## Screening crystals of space group Fm-3m that contain oxygen for a wanted band gap

Which of these 10 crystals of space group Fm-3m that contain oxygen has a band gap of 2.890 eV, to within 0.100 eV? We work through them one at a time with RPBE in VASP. Earlier calculations give the volume per atom for each candidate, as listed below.

```
candidate  volume per atom (Å³)
LaYTi2O6                  12.39
Ba2TaAlO6                 13.39
Sr2CuWO6                  13.25
SrTi2PbO6                 12.67
SrMgTi2O6                 12.10
BaSrTi2O6                 13.00
BaSrZr2O6                 15.19
SrCaTi2O6                 12.33
BaSrHf2O6                 14.82
Ba2YNbO6                  15.94
```

For crystals of space group Fm-3m that contain oxygen, earlier results show a band gap that is mostly larger where the volume per atom is larger. We let this guide which candidate to try.

1. We start with Sr2CuWO6, which gives 0.000 eV.
2. The result is below the target. We move to a larger volume per atom and pick Ba2YNbO6 (15.94 Å³), which gives 2.878 eV.

This is within the tolerance, so the search ends with this crystal after two runs.